At which biaxial strain in the (0001) plane does the mean nearest-neighbour distance of AlInP2 (R3m) reach 2.4218 Å, within 0.0020 Å? I answer this with GFN1-xTB calculations in tblite. I could only run the calculations at -3.6, -2.4, -1.2 and 0 %.

The first run, at 0 %, gives 2.4343 Å. The value so far is too high. Since stretching a crystal usually moves its atoms apart, I moved to -1.2 %, which gave 2.4252 Å.

I move further in the same direction to -3.6 %, since the last step was not enough. This gives 2.4065 Å. I next take -2.4 %, between -3.6 % and -1.2 %, since the target lies between their results. This gives 2.4162 Å. I could not find a setting within the tolerance. -2.4 % and -1.2 % are adjacent settings whose results bracket 2.4218 Å, yet both miss it. -1.2 % comes closest, at 2.4252 Å. Interpolating linearly between them puts the target at about -1.7 %.